The band gap of crystals that contain tin and the search for a specified value

Which of 12 crystals that contain tin has a band gap of 1.481 eV, to within 0.090 eV? To answer this, candidates are calculated one after another with PBE+D3 in CP2K. The calculations were performed on structures that had been relaxed with PBE beforehand.

For all candidates, the mean atomic mass is available in advance, as shown below.

```json
[
  {"candidate": "CuAg5Sn2 (Pmm2)", "mean atomic mass (u)": 105},
  {"candidate": "SiSnC2 (P3m1)", "mean atomic mass (u)": 43},
  {"candidate": "Cs2ZnSnBr6 (I4/m)", "mean atomic mass (u)": 93},
  {"candidate": "CdSnSbP (R3m)", "mean atomic mass (u)": 96},
  {"candidate": "Si3GeSn2N8 (Pm)", "mean atomic mass (u)": 36},
  {"candidate": "CdSnO3 (C2/m)", "mean atomic mass (u)": 56},
  {"candidate": "Si6GeSnC8 (Cm)", "mean atomic mass (u)": 28},
  {"candidate": "ZnSnO3 (R32)", "mean atomic mass (u)": 46},
  {"candidate": "SnC (R3m)", "mean atomic mass (u)": 65},
  {"candidate": "CdSnO3 (R-3)", "mean atomic mass (u)": 56},
  {"candidate": "MgSnO3 (R32)", "mean atomic mass (u)": 38},
  {"candidate": "Si2GeSnO8 (P3)", "mean atomic mass (u)": 31}
]
```

Earlier results for crystals that contain tin show that those with a higher mean atomic mass mostly have a smaller band gap. This guides the choice of candidates.

Starting with ZnSnO3, one obtains a band gap of 0.971 eV. Since the result is too low, the search moves to a lower mean atomic mass. The candidate Si2GeSnO8, whose mean atomic mass is 31 u, gives 2.888 eV. According to a linear estimate based on the last two results, the target corresponds to a mean atomic mass of about 42 u. SiSnC2, at 43 u, is the closest candidate remaining and gives 1.399 eV. Accordingly, this is the crystal sought, and the search is concluded.